This section identifies which of 10 crystals that contain antimony reaches an effective hole mass of 0.08 mₑ to within 0.01 mₑ. Each candidate is calculated in turn with r2SCAN+rVV10 in VASP. The calculations start from structures previously relaxed with PBEsol.

The band gap of each candidate is known from earlier calculations and is listed below.

\begin{tabular}{lr}
\hline
candidate & band gap (eV) \\
\hline
AlIn3SbAs3 (Pmm2) & 0.43 \\
GaAlSb2 (I-42d) & 1.09 \\
AlIn2Sb2P (Imm2) & 0.47 \\
Al5Ga2InSb2As6 (Pm) & 1.04 \\
Ga4Sb2AsP (Cm) & 0.59 \\
Ga5SbAs2P2 (I-4m2) & 0.86 \\
AlGa5Sb6 (P3m1) & 0.45 \\
LiSbTe2 (P-3m1) & 0.83 \\
Al4Sb2AsP (Cm) & 1.13 \\
BiSbTe3 (Pnma) & 0.48 \\
\hline
\end{tabular}

For crystals that contain antimony, earlier results indicate that the effective hole mass is mostly larger where the band gap is larger. This trend guides the search. For LiSbTe2, the first candidate, the effective hole mass comes out as 0.29 mₑ. To lower the result, we select AlGa5Sb6, with a smaller band gap of 0.45 eV. Its value is 0.10 mₑ. This is above the target, so a crystal with a smaller band gap is next: AlIn3SbAs3, with 0.43 eV. It gives 0.08 mₑ. AlIn3SbAs3 gives 0.08 mₑ, which meets the target, and the search ends.